**Search for a target mean nearest-neighbour distance among crystals of space group Pmmm**

Target: a mean nearest-neighbour distance of 2.754 Å (tolerance 0.030 Å) among 11 crystals of space group Pmmm. I run PBEsol in VASP on one candidate after another. The mean atomic mass is already known for every candidate:

| candidate | mean atomic mass (u) |
|---|---|
| InCuAgIr | 120 |
| MnFeCoPt | 91 |
| Sc2AlGaN4 | 30 |
| SiGeSn2Te8 | 113 |
| MnCoPd2 | 82 |
| SrCaZrPtO6 | 51 |
| NbCr5C6 | 35 |
| NaZnHCl2 | 32 |
| MnAlNiRh | 61 |
| Mg3SnTe2Se2 | 76 |
| Fe2CoPd | 69 |

I go by a trend from earlier results for crystals of space group Pmmm: the ones with a higher mean atomic mass mostly also have a larger mean nearest-neighbour distance.

First candidate: NbCr5C6. Its mean nearest-neighbour distance comes out as 2.028 Å.

Too low. I switch to a higher mean atomic mass, choosing InCuAgIr at 120 u: 2.735 Å.

This is the crystal sought. Search finished after two runs.